To find a minimum direct gap of 4.348 eV within 0.200 eV among 10 crystals that contain silicon, we calculated the candidates one at a time with PBE in VASP. Here is the mean nearest-neighbour distance for each candidate, taken from earlier calculations.

| candidate | mean nearest-neighbour distance (Å) |
|---|---|
| Si2Ge3Sn (Imm2) | 2.4800 |
| Si2CN4 (Aea2) | 1.5000 |
| Na2Si2O5 (Ccc2) | 1.7795 |
| HfSiGe2N4O2 (P1) | 1.7675 |
| TiSiSn2O8 (C2/m) | 1.8948 |
| Si9Sn (Cm) | 2.3850 |
| SiGe2 (P3m1) | 2.4319 |
| Zr2SiGeO8 (Cmmm) | 1.8923 |
| SiSnCO6 (P2) | 1.5310 |
| SiSe2 (P6_222) | 2.3252 |

For crystals that contain silicon, earlier results point to a rule: a larger mean nearest-neighbour distance usually means a smaller minimum direct gap. That guides the choice of candidates. The search begins with SiSnCO6, at 2.637 eV. Too low. We move to a smaller mean nearest-neighbour distance and try Si2CN4 (1.5000 Å), which gives 4.416 eV. That matches the target of 4.348 eV, so the search ends here.